### Finding a match for a specified effective electron mass among crystals of space group I-4

To find a crystal among 8 crystals of space group I-4 whose effective electron mass equals 0.30 mₑ within 0.02 mₑ, we calculated the effective electron mass candidate by candidate using LDA in VASP. The geometries underlying these results were relaxed with r2SCAN in a preceding step.

Values of the band gap for all candidates are available from earlier calculations and are listed below.

| candidate | band gap (eV) |
|---|---|
| Ag2AsPN4 | 1.27 |
| Sc2AlGaN4 | 2.64 |
| Si5GeN8 | 3.58 |
| Cd2SiSnP4 | 0.99 |
| Mg2GeSnP4 | 1.40 |
| CaMgAlAgS4 | 2.01 |
| Mg2GeSnAs4 | 0.52 |
| MgCdSi2P4 | 1.36 |

Since earlier results for crystals of space group I-4 show that a larger effective electron mass is mostly found where the band gap is larger, the search was directed accordingly. The search started with MgCdSi2P4, whose effective electron mass comes out as 0.43 mₑ. As the value lies above the target, the search continued with Cd2SiSnP4, which has a smaller band gap of 0.99 eV and gives 0.09 mₑ. Going by a linear estimate through the last two results, the target lies at a band gap near 1.22 eV. Among the remaining crystals, Ag2AsPN4 is closest with 1.27 eV, and it gives 0.31 mₑ. With agreement within the tolerance, this crystal is the one sought, found after three runs.